### Screening crystals of two elements for a target effective hole mass

We looked for a crystal with an effective hole mass of 0.72 mₑ, give or take 0.02 mₑ, among 11 crystals of two elements. Candidates were calculated one by one with PBE+D3 in VASP. The table below lists the minimum direct gap of each candidate, as found in earlier calculations.

| candidate | minimum direct gap (eV) |
|---|---|
| AgCl (rock salt) | 3.041 |
| BAs (zinc blende) | 3.267 |
| SiC (wurtzite) | 3.958 |
| SrS (rock salt) | 2.927 |
| Mg3P2 (P-3m1) | 1.950 |
| CdTe (wurtzite) | 0.728 |
| GaP (zinc blende) | 1.736 |
| AlAs (zinc blende) | 1.903 |
| CdSe (wurtzite) | 0.624 |
| CdS (P6_3mc) | 1.133 |
| SiSe2 (Ibam) | 1.932 |

Earlier results for crystals of two elements show that those with a larger minimum direct gap mostly have a larger effective hole mass. This helps decide which candidate to try next.

We start with CdSe, which gives 0.19 mₑ.

Since that is too low, we pick Mg3P2, whose minimum direct gap is larger at 1.950 eV. Its result is 0.31 mₑ.

That is too low, so next comes a crystal with a larger minimum direct gap: AgCl, at 3.041 eV. It gives 0.69 mₑ.

A linear estimate from the last two results points to a minimum direct gap of about 3.127 eV. The closest remaining candidate is BAs, at 3.267 eV, and it gives 0.23 mₑ.

With BAs, the result moved away from the target instead of toward it. The minimum direct gap isn't all that counts, so we go on with the search. Since that is too low, we pick SiC, whose minimum direct gap is larger at 3.958 eV. Its result is 0.73 mₑ.

This is the crystal the search was after, found after five runs.